## Finding the pressure that gives MgAgSb (half-Heusler) a chosen volume per atom

For MgAgSb (half-Heusler), the aim is a volume per atom of 22.8 Å³, within 0.1 Å³. The pressure is varied, and each setting is calculated with PBEsol in CP2K. Runs can be carried out at 0, 1.5, 3 and 6 GPa, and at no other setting.

At 6 GPa, the first calculation gives 21.6 Å³. The value so far is too low. It is known that pressure lowers the volume per atom. The next run therefore uses 3 GPa, which gives 22.4 Å³.

Fitting a straight line through the last two runs suggests about 1.5 GPa. At 1.5 GPa, the nearest available setting, the value is 22.8 Å³. With this value the target is reached within the tolerance. The search is complete.